At which share of Ca replaced by Sr does the lattice parameter c of Ca2ZnN2 (I4/mmm) reach 12.926 Å, within 0.010 Å? We answer this with MACE-MPA-0 calculations in MACE. Only the settings 0, 25, 50, 75 and 100 % are available for runs.

At 50 %, the first result is 12.782 Å. This is below the target, but one point does not give a direction. A second run at 75 % gives 12.844 Å.

Right direction, but not far enough. The next run, at 100 %, gives 12.920 Å. This meets the target within the tolerance, and the search ends.

For reference, the table gives every run in the order in which it was done.

\begin{tabular}{lr}
\hline
share replaced (\%) & c (Å) \\
\hline
50 & 12.782 \\
75 & 12.844 \\
100 & 12.920 \\
\hline
\end{tabular}